The question is at which pressure the density of LiCl (rock salt) reaches 2.52 g/cm³, within 0.02 g/cm³. I answered it with PET-OMAD-S calculations in UPET 0.3.1. For this one, runs can be done at 0, 2.5, 5 and 7.5 GPa and nowhere in between.

A first calculation at 0 GPa comes out at 2.17 g/cm³. The value so far is too low. Since pressure raises the density, the next setting to try is 5 GPa, and that gives 2.42 g/cm³.

Fitting a straight line to the last two runs suggests 7.0 GPa. The closest setting on offer is 7.5 GPa, and the result is 2.52 g/cm³. The result is within the tolerance around the target, which ends the search after three runs.